We searched 13 mercury-doped crystals for a crystal whose maximum gap near the Fermi level equals 1.025 eV to within 0.100 eV, calculating one candidate at a time with r2SCAN+rVV10 in the unnamed code. Previously calculated values of the distance to the site's neighbours for the candidates are summarised below.

```
candidate	crystal structure	defect	mean distance to neighbours (Å)
In2Si2O7	C2/m	Hg-doped, cell of 33 atoms	2.3112
ZnSe	zinc blende	Hg-doped, cell of 54 atoms	2.6145
Cu2AgPS4	I-42m	Hg-doped, cell of 32 atoms	2.6441
Cu3AsS4	Pmn2_1	Hg-doped, cell of 32 atoms	2.5486
LiNbO3	R-3	Hg-doped, cell of 40 atoms	2.4296
Zn4SeS3	R3m	Hg-doped, cell of 32 atoms	2.5108
NbAlO4	Pbcn	Hg-doped, cell of 48 atoms	2.1826
Al2O3	R-3c	Hg-doped, cell of 70 atoms	2.1891
ScAlGaInO6	R3	Hg-doped, cell of 40 atoms	2.2368
ZnTe	P6_422	Hg-doped, cell of 24 atoms	2.8266
ScAl2In3N6	P31m	Hg-doped, cell of 36 atoms	2.2415
SrAlGaS4	P4/nbm	Hg-doped, cell of 28 atoms	2.4997
Mg2ZnSe2S	Cmc2_1	Hg-doped, cell of 48 atoms	2.5927
```

For mercury-doped crystals, previous results indicated that a larger distance to the site's neighbours was mostly accompanied by a smaller maximum gap near the Fermi level. This trend was used to choose the next candidate. Starting with Hg-doped Zn4SeS3, we obtained 1.926 eV. As the last result was too high, the search moved to a larger distance to the site's neighbours and took Hg-doped Cu2AgPS4 (2.6441 Å), giving 1.167 eV. The next candidate, Hg-doped ZnTe, was chosen for its larger distance to the site's neighbours of 2.8266 Å, because the previous value was too high. It gave 0.811 eV. The search ended without a match. From the results obtained and the rule that guided the search, the distance to the site's neighbours of the wanted crystal was expected to lie between 2.6441 Å and 2.8266 Å, but none of the untried candidates fell in that range. The closest result was that of Hg-doped Cu2AgPS4, at 1.167 eV.